For GaBP2 (P3m1), the question is which strain along [0001] under uniaxial stress gives a transverse strain of -0.299 %, within 0.030 %. Calculations with PET-MAD-S 1.6, run in UPET 0.3.1, are used to answer it. Calculations are available only at the following settings: -2, -1, +1 and +2 %.

We begin at -2 %, where the calculation gives 0.368 %. Because a crystal that is stretched in one direction usually shrinks across it, a result that is too high tells us which side to search on. The next run uses -1 % and gives 0.184 %.

The last two results, joined by a straight line, reach the target at about +1.6 %. Taking the nearest available setting, +2 %, gives -0.300 %. This is close enough to -0.299 % to stop, after three runs in total.